Goal: a Young's modulus of 191.44 GPa, to within 10.00 GPa. The candidates are 11 crystals that contain boron. PET-MAD-S 1.6 calculations in UPET are run for one at a time. The formation energy of every candidate is known from earlier calculations. Here they are.

| candidate | structure | formation energy (eV/atom) |
|---|---|---|
| HfVB2 | Pmc2_1 | -0.8224 |
| InBBiAs | R3m | 0.2212 |
| Al2InB3N6 | P31m | -0.7205 |
| LaYB4C4 | P4/m | -0.5618 |
| MgTiB4 | P6/mmm | -0.6481 |
| GaCu2BS4 | I-4 | -0.6032 |
| ThLaRu6B4 | P6/mmm | -0.5267 |
| BSi2As | I-42d | -0.0950 |
| InBSb2 | P3m1 | 0.3433 |
| InBSbP | P3m1 | 0.0330 |
| B3P2N | P3m1 | -0.3214 |

We can use a trend here. Earlier results for crystals that contain boron show that the Young's modulus is mostly lower where the formation energy is higher. This points to the next candidate. The search begins with InBBiAs. It gives 90.44 GPa. Too low. We move to a lower formation energy and pick BSi2As (-0.0950 eV/atom). The result is 184.98 GPa. The result matches 191.44 GPa within the tolerance. The search among the crystals stops here.